## Finding the right biaxial strain in the (0001) plane for a chosen density in BN (P-6m2)

At which biaxial strain in the (0001) plane does the density of BN (P-6m2) reach 2.383 g/cm³, within 0.007 g/cm³? Calculations with rev-vdW-DF2 in VASP can answer this. Runs were possible at a fixed set of settings only. These were -1, 0, +1 and +2 %.

The first run is at 0 %. It gives 2.331 g/cm³.

It is known that stretching a crystal usually lowers its density. With the value too low, the search turns to −1 %. The result there is 2.379 g/cm³. That meets the target of 2.383 g/cm³, so the search is over.